Finding a crystal with a wanted elastic constant C44 among crystals of four elements

Among 10 crystals of four elements, I looked for one with an elastic constant C44 of 11.0 GPa, within 2.0 GPa, calculating the elastic constant C44 with SevenNet-0+D3(BJ) in SevenNet 0.13.0 for one candidate at a time. From earlier calculations, the volume per atom of every candidate is already known. The values are as follows.

```
candidate	volume per atom (Å³)
VCr2AlO6 (R3)	9.932
NaBiAsBr (R3m)	27.860
LuTlAsCl (R3m)	27.408
Li2GePbTe4 (I-4)	32.760
Ga4TeSeS2 (R3m)	24.035
ScGa2InO6 (R3)	11.083
LaGa2BiO6 (R3)	12.034
Sr2NiSeO6 (I4/m)	11.751
Ga2In2TeSe3 (P3m1)	28.394
YScAl2O6 (P-3m1)	11.123
```

In earlier results for crystals of four elements, the volumes per atom and elastic constants C44 mostly move in opposite directions, a larger volume per atom going with a lower elastic constant C44. I used this when choosing among the candidates.

The search began with Sr2NiSeO6, which gave 36.1 GPa. To bring the value down, the next crystal needed a larger volume per atom. I took LaGa2BiO6, with 12.034 Å³, and the result was 62.1 GPa. Against the rule of thumb, LaGa2BiO6 took the value away from the target, which shows that the volume per atom is not all that counts. The search continued from there. To bring the value down, the next crystal needed a larger volume per atom. I took LuTlAsCl, with 27.408 Å³, and the result was 12.0 GPa. This is the crystal sought. The search took three runs in total.